This section searches for the pressure that brings the lattice parameter c of NaAlSi (P4/nmm) to 6.8850 Å, to within 0.0200 Å, using LDA calculations in GPAW. Runs are possible at 0, 2, 4 and 6 GPa, and not at any setting in between.

The first run, at 0 GPa, gives 7.1975 Å. Here the value is too high, and pressure usually shortens the lattice parameters. This points to 4 GPa as the next setting, which yields 6.9738 Å. Following a straight line through the last two runs, the target lies near 5.6 GPa. The next run uses 6 GPa, the nearest setting, and gives 6.8928 Å. This is within the tolerance of the target, so the search ends after three runs.

The runs described so far are gathered below, listed in the order in which they were performed.

| pressure (GPa) | c (Å) |
|---|---|
| 0 | 7.1975 |
| 4 | 6.9738 |
| 6 | 6.8928 |